### The density of crystals that contain mercury: locating a target value

Which crystal has a density of 6.161 g/cm³, within 0.100 g/cm³? There are 13 crystals that contain mercury to choose from. We calculate the density for one at a time, with PET-OMat-S in UPET 0.3.1. The mean atomic mass is known in advance for each crystal. Here are the values.

```json
[
  {"candidate": "CuAgHgGeSe4", "structure": "Aem2", "mean atomic mass (u)": 95.06},
  {"candidate": "Ga2HgSe4", "structure": "I-4", "mean atomic mass (u)": 93.70},
  {"candidate": "MgHg3Te2Se2", "structure": "P3m1", "mean atomic mass (u)": 129.90},
  {"candidate": "MgZn2Hg3Te6", "structure": "P3m1", "mean atomic mass (u)": 126.87},
  {"candidate": "Hg4TeSeS2", "structure": "Pmm2", "mean atomic mass (u)": 134.13},
  {"candidate": "Ni2HgSe3", "structure": "P-3m1", "mean atomic mass (u)": 92.48},
  {"candidate": "Zn4HgSnS6", "structure": "P-3m1", "mean atomic mass (u)": 64.43},
  {"candidate": "HgSnTeSe", "structure": "Pmm2", "mean atomic mass (u)": 131.47},
  {"candidate": "HgPb2S3", "structure": "Immm", "mean atomic mass (u)": 118.53},
  {"candidate": "Mg2Cd2HgS5", "structure": "P3m1", "mean atomic mass (u)": 63.43},
  {"candidate": "Na4HgP2", "structure": "R-3m", "mean atomic mass (u)": 50.64},
  {"candidate": "HgRu2Si", "structure": "P4/mmm", "mean atomic mass (u)": 107.70},
  {"candidate": "Zn2CdHg2Te5", "structure": "Imm2", "mean atomic mass (u)": 128.23}
]
```

Earlier results for crystals that contain mercury show that those with a higher mean atomic mass mostly have a higher density. We use this to choose the next candidate.

1. First we calculate Zn2CdHg2Te5. This gives 6.312 g/cm³.
2. The value exceeds the target. Next is MgZn2Hg3Te6, with a lower mean atomic mass, namely 126.87 u. The calculation gives 6.184 g/cm³.

This is the crystal sought. We found it after two runs.